### Finding the biaxial strain in the (100) plane that gives Ga3InO6 (Cm) a chosen mean nearest-neighbour distance

For Ga3InO6 (Cm), we look for the biaxial strain in the (100) plane that brings the mean nearest-neighbour distance to 1.9038 Å, allowing a tolerance of 0.0010 Å. Each run is a PBEsol calculation in VASP. Keep in mind that runs are possible at -2.4, -1.6, -0.8 and 0 % and at no other settings.

The first run, at 0 %, gives 1.8811 Å. Since the first run sat at an extreme setting and gave too low a value, only one direction is left to search. The next run used -0.8 %. It gave 1.8835 Å. The direction was right, but the target is not yet reached. Going on to -1.6 %, we obtain 1.8915 Å. By a linear estimate through the last two runs, the target lies near -2.83 %. The run at -2.4 %, the nearest available setting, gives 1.9042 Å. The result is within the tolerance of the target value, so no further runs are needed. In total the search took four runs.